### Screening films that contain zirconium for a desired density of states near the Fermi level

Calculations with PBEsol in VASP 6.6.1 are used to find, among 11 films that contain zirconium, a crystal with a density of states near the Fermi level of 1.904 states/eV per atom, within 0.030 states/eV per atom. The candidates are treated one at a time. Previous calculations have established the mean nearest-neighbour distance of each candidate. The table below presents these values.

```
candidate        crystal structure                    film  mean nearest-neighbour distance (Å)
ZrIr2MoSi2(010)             Pmc2_1                  14.5 Å                               2.4653
ZrCo2Si2(100)               I4/mmm                   3.7 Å                               2.3033
ZrTiC2(010)                   Pmmn                   9.6 Å                               2.0018
Zr3CN(0001)                    R-3                   5.3 Å                               2.1156
Zr2VN3(010)                   Immm                   8.9 Å                               2.1319
ZrTi2N3(110)                I4/mmm                   4.4 Å                               2.0856
ZrSi2(001)                    Fddd                   6.7 Å                               2.5735
Zr2Ta3(0001)                  R-3m                   4.9 Å                               2.6467
MgZrInRu(110)                 P4mm                   4.6 Å                               2.6766
ZrTaC2(001)                      –  9 Å, Zr at the surface                               2.2149
Zr2ZnAl2Ni(010)               C2/m                   3.8 Å                               2.5750
```

Among films that contain zirconium, a larger mean nearest-neighbour distance has generally been found to accompany a higher density of states near the Fermi level in earlier results. The selection of candidates is guided accordingly. The search begins with ZrTiC2(010), for which the calculation gives 0.209 states/eV per atom. To raise the result, a candidate with a larger mean nearest-neighbour distance is selected, namely Zr2Ta3(0001) (2.6467 Å). It yields 1.898 states/eV per atom. The result matches the target of 1.904 states/eV per atom within the tolerance, so this crystal is identified as the one sought.